The task: find, among 9 films with (110) faces, a crystal whose ionisation energy is 5.28 eV within 0.20 eV. We run HSE06 in VASP 6.6.1, one candidate at a time. Before these calculations, the structures had been relaxed with r2SCAN. For each candidate, the band gap is already known from earlier calculations, as listed here.

| candidate | crystal structure | film | band gap (eV) |
|---|---|---|---|
| SnSiO4(110) | C222_1 | 15.4 Å | 4.409 |
| CuCl(110) | zinc blende | 7.5 Å | 3.313 |
| AuO(110) | P2_1/c | 14.0 Å | 0.491 |
| CuSi2N3(110) | Cmc2_1 | 14.2 Å | 3.510 |
| K2O(110) | antifluorite | 4.5 Å | 1.706 |
| CsNa2Bi(110) | Heusler | 11.5 Å | 0.450 |
| ScAlN2(110) | P4/mmm | 15.0 Å | 2.274 |
| LaVO4(110) | I4_1/amd | 7.9 Å | 4.421 |
| AlP(110) | zinc blende | 17.4 Å | 1.893 |

We can use what is known for films with (110) faces. In earlier results, those with a larger band gap mostly had a higher ionisation energy, so that is how we pick.

Starting with LaVO4(110), we get 8.11 eV. Too high. We move to a smaller band gap and take ScAlN2(110), with 2.274 eV, which gives 4.25 eV. The linear estimate from the last two results is a band gap of about 2.847 eV. Of those left, CuCl(110) is nearest at 3.313 eV: 6.50 eV. After three runs, the picture is this: the rule points to a band gap somewhere from 2.274 eV to 3.313 eV, and we have no untried candidate inside that range. The nearest result came from ScAlN2(110), with 4.25 eV.